**Finding the strain along [010] under uniaxial stress at which MnFeNi5Pd (Amm2) reaches a set volume per atom**

Sought is the strain along [010] under uniaxial stress that brings the volume per atom of MnFeNi5Pd (Amm2) to 11.891 Å³, to within 0.005 Å³, as calculated with MACE-MPA-0 in MACE. Runs can be done only at -3.6, -2.4, -1.2 and 0 %.

To begin, 0 % is tried, giving 11.961 Å³. So far the result is too high, and stretching a crystal usually gives it more volume. This points to -2.4 % as the next setting. It gives 11.888 Å³. This is within the tolerance, so the search ends here.